## Finding the biaxial strain in the (001) plane that gives InAg (C2/m) a chosen volume per atom

For InAg (C2/m), the question is which biaxial strain in the (001) plane brings the volume per atom to 20.713 Å³ within 0.050 Å³. Calculations with r2SCAN in the unnamed plane-wave code were used to find out. For this part of the report, the only settings that could be modelled were -1.5, 0, +1.5 and +3 %.

A first run was made at 0 %, and the result is 21.096 Å³. It is known that stretching a crystal usually gives it more volume. As the result up to this point was too high, this pointed towards −1.5 %, which gave 20.717 Å³. Since this is within the tolerance, the search stopped at this point, having taken two runs.